## Target elastic constant C44 search in crystals of space group P4/mbm

Goal: among 10 crystals of space group P4/mbm, find one with an elastic constant C44 of 69.88 GPa within 8.00 GPa. Each candidate is calculated in turn with MACE-MPA-0 using MACE 0.3.16. The formation energy of each candidate is known from earlier calculations, as listed below.

\begin{tabular}{lr}
\hline
candidate & formation energy (eV/atom) \\
\hline
Ga3Ge2 & 0.1461 \\
Y3Ag2 & -0.2384 \\
Nb2MnB2 & -0.6667 \\
MgHfO3 & -3.0080 \\
La2Cu2Ag & -0.2180 \\
Al3Ge2 & 0.1643 \\
MnCr2B2 & -0.4660 \\
SrHfO3 & -3.5446 \\
Hf2AlNi2 & -0.5801 \\
HfPbO3 & -2.7210 \\
\hline
\end{tabular}

The choice is guided by earlier results for crystals of space group P4/mbm: where the formation energy is higher, the elastic constant C44 is mostly lower.

1. Starting with Al3Ge2 gives 17.16 GPa.
2. Too low. Turning to a lower formation energy, the next candidate is Nb2MnB2 (-0.6667 eV/atom), which gives 214.53 GPa.
3. From the last two results, a straight line points to a formation energy near -0.0577 eV/atom. Running La2Cu2Ag, at -0.2180 eV/atom, gives 24.74 GPa.
4. Linear estimate: a formation energy near -0.3247 eV/atom. The closest remaining candidate is Y3Ag2 at -0.2384 eV/atom, which yields 20.75 GPa.
5. This time the rule fails: Y3Ag2 moves away from the target, so more than formation energy is at play. The search proceeds. Since the result falls short of the target, Hf2AlNi2 follows, with a lower formation energy of -0.5801 eV/atom, and yields 74.25 GPa.

The search ends here, after five runs: this crystal meets the target, 69.88 GPa.